### Selection of films that contain chromium with a given maximum atomic spin moment

This section looks for a maximum atomic spin moment of 3.09 μB, to within 0.03 μB, among 9 films that contain chromium. The maximum atomic spin moment of each candidate is computed separately with LDA in SIESTA.

Values of the mean nearest-neighbour distance for all candidates were available from earlier calculations and are collected below.

| candidate | crystal structure | film | mean nearest-neighbour distance (Å) |
|---|---|---|---|
| Sr2CrO4(001) | I4/mmm | 12.6 Å | 2.07 |
| CrGeTe2(001) | Pnnm | 6.1 Å | 2.78 |
| CrPtSbAs(10-10) | – | 7 Å, As at the surface | 2.61 |
| Cr3Te2S(10-10) | – | 10 Å, S at the surface | 2.65 |
| Cr3Te2Se(10-10) | – | 10 Å, Se at the surface | 2.70 |
| CrPtBiSb(10-10) | – | 7 Å, Bi at the surface | 2.70 |
| CrPtSb2(10-10) | – | 7 Å, Sb at the surface | 2.69 |
| CrPtSbP(10-10) | – | 7 Å, P at the surface | 2.54 |
| CrTe(10-10) | – | 10 Å, Te at the surface | 2.74 |

The choice is guided by earlier results for films that contain chromium, in which a larger mean nearest-neighbour distance mostly coincides with a larger maximum atomic spin moment.

The search begins with Sr2CrO4(001). Its maximum atomic spin moment is 1.54 μB. This is too low, so a crystal with a larger mean nearest-neighbour distance is next: CrPtSbAs(10-10), with a mean nearest-neighbour distance of 2.61 Å. It gives 3.10 μB. The crystal matches the target value 3.09 μB within the tolerance, which ends the search.